**Adjustment of the band gap of Li2NbBiO6 (R3) by variation of biaxial strain in the (10-10) plane**

Calculations with PBE in Quantum ESPRESSO were used to establish at which biaxial strain in the (10-10) plane the band gap of Li2NbBiO6 (R3) comes to 1.249 eV, with a tolerance of 0.010 eV. Only the settings -2, -1, 0, +1 and +2 % can be used for the runs.

At 0 %, the first calculation yielded 1.332 eV. A value above the target was obtained, and one run alone gives no direction, so -1 % was tried next, with the result 1.386 eV. Joining the last two results by a straight line puts the target at roughly +1.5 %. At +2 %, the nearest available setting, the result was 1.159 eV. A straight line through the last two runs reaches the target at about +0.8 %. The nearest available setting, +1 %, gave 1.245 eV. With this result inside the tolerance, the search was concluded after four runs.